### Finding the strain along [0001] under uniaxial stress that gives Al2O3 (R-3c) a target band gap

This page tracks a search for the strain along [0001] under uniaxial stress that brings the band gap of Al2O3 (R-3c) to 8.69 eV within 0.01 eV, with each run done in VASP at the G0W0@PBE level. Structure relaxation was done separately with PBEsol before the calculations shown here. The calculations can only be carried out at -3, -2, -1 and 0 %, so the answer has to come from among these settings.

At 0 %, the first calculation yields 8.84 eV. Since the extreme setting we began with gave a value that was too high, the search could only proceed in one direction. Running -2 % next gave 8.77 eV. That moved in the right direction without reaching the target, so we continue to -3 % and get 8.69 eV. With that, the result sits within the tolerance of the target, and the search closes after three runs.